## GaAlP2 (P3m1): finding the biaxial strain in the (0001) plane that gives a target bulk modulus

The question addressed by these PBEsol calculations in Quantum ESPRESSO 7.5 is at which biaxial strain in the (0001) plane the bulk modulus of GaAlP2 (P3m1) equals 93 GPa, within a tolerance of 1 GPa. Runs can be performed at -2, -1, 0, +1 and +2 %, and at no settings in between.

A first calculation at -1 % returns 91 GPa.

The result falls short of the target, and one run is not enough to tell which way to go. At +1 %, the second run yields 80 GPa.

Since the change was in the wrong direction, the next calculation goes to the other side, to -2 %, and gives 97 GPa.

Both neighbouring settings, -2 % and -1 %, miss the tolerance, although the target of 93 GPa lies between their results. The search therefore reports -1 % as the closest, with 91 GPa. Interpolating linearly between the two results gives an estimate of about -1.3 %.